Among 11 crystals that contain nitrogen, one with a band gap of 1.070 eV, within 0.080 eV, is sought. The band gap is calculated for one candidate at a time at the LDA level with GPAW. All calculations were carried out on structures previously relaxed with PBE.

The mean atomic mass of each candidate, known beforehand, is listed below.

```
candidate    structure  mean atomic mass (u)
Al3Ga3In2N8         Pm                  39.5
Si3Ge3N8          Imm2                  29.6
Sc3Al3In2N8         Pm                  34.8
Ga3InN4             Cm                  47.5
Zr2Hf3C2N3          Cm                  78.4
Al2GaInN4         P3m1                  36.8
TaWCN             Pmm2                  97.7
Ti2V2AlN3       P6_3mc                  33.3
AlN           wurtzite                  20.5
Nb2CrWN4         P-3m1                  59.7
Hf8Al2C3N3        P3m1                  97.5
```

In previous results for crystals that contain nitrogen, the mean atomic mass and the band gap tend to move in opposite directions, so a higher mean atomic mass is taken to indicate a smaller band gap when candidates are selected.

Calculation of the first candidate, Sc3Al3In2N8, gives 1.695 eV. The value exceeds the target, so a candidate with a higher mean atomic mass is chosen. For Ga3InN4 (47.5 u), 0.908 eV is obtained. Linear estimation based on the last two results indicates a mean atomic mass of roughly 44.9 u. The candidate nearest to this, Al3Ga3In2N8 at 39.5 u, results in 1.022 eV. This result is within the tolerance, so this crystal was identified as the one sought.